We are given 11 crystals that contain yttrium and need one with a mean nearest-neighbour distance of 2.7382 Å, to within 0.0300 Å. Candidates are calculated one by one using PBEsol in Quantum ESPRESSO.

Already available for each candidate is its mean atomic mass, as listed here.

| candidate | mean atomic mass (u) |
|---|---|
| Y2Al3Ga3N8 (Pm) | 36 |
| YAgS2 (R-3m) | 65 |
| YGa2 (P6/mmm) | 76 |
| La4Y2O9 (C2/m) | 58 |
| NaYSO (P3m1) | 40 |
| YScAl2N4 (Cmmm) | 30 |
| LaYNb2O8 (C2) | 45 |
| YF3 (Fm-3m) | 36 |
| Y5AlAs6 (P-6m2) | 77 |
| Cs3YBr6 (Fm-3m) | 97 |
| YSc3GaInN6 (Cm) | 41 |

To guide the choice, we use a trend from earlier results for crystals that contain yttrium: those with a higher mean atomic mass mostly have a larger mean nearest-neighbour distance.

Starting with YF3, the calculation gives a mean nearest-neighbour distance of 2.3792 Å. Too low, then. Next is La4Y2O9, whose mean atomic mass of 58 u is higher, and it yields 2.3186 Å. Against the rule of thumb, the result for La4Y2O9 moved away from the target, so mean atomic mass is not all that counts. The search continues. As the value falls short of the target, the next candidate should have a higher mean atomic mass. This is Y5AlAs6, at 77 u, which gives 2.7580 Å. Here we have found the crystal in question, and no further run is needed.